The goal is to find which of 11 crystals that contain gallium has a minimum direct gap of 0.9 eV, within 0.2 eV. The minimum direct gap is calculated with r2SCAN+rVV10 in the unnamed plane-wave code, one candidate at a time. These calculations start from structures that had already been relaxed with PBEsol.

The table below shows the known mean atomic mass of each candidate.

| candidate | mean atomic mass (u) |
|---|---|
| GaIn3O6 (R3) | 51.0 |
| AlGaInSb2P (C222_1) | 81.0 |
| Al2GaSb3 (P3m1) | 81.5 |
| Sc3Ga2InN6 (Cm) | 39.4 |
| AlGaIn2O6 (R3) | 42.2 |
| Y2AlGaO6 (R3) | 37.1 |
| Sc2AlGaO6 (R3) | 28.3 |
| Sc4Al2GaInN8 (P2/m) | 33.1 |
| Al3Ga2Sb5 (C2) | 82.9 |
| AlGa4SbAs4 (Cm) | 72.7 |
| La2AlGaO6 (R-3) | 47.1 |

Among crystals that contain gallium, a higher mean atomic mass mostly goes with a smaller minimum direct gap. This is known from earlier results. It helps us choose the next candidate. I started with Sc2AlGaO6. The calculation gives 5.5 eV. Since the value is too high, the search moves to a higher mean atomic mass. The next candidate is AlGaInSb2P, with 81.0 u. It gives 0.6 eV. This result is too low. So the next candidate should have a lower mean atomic mass. I chose AlGa4SbAs4, with a mean atomic mass of 72.7 u. It gives 0.8 eV. This crystal meets the target. No further candidates need to be checked.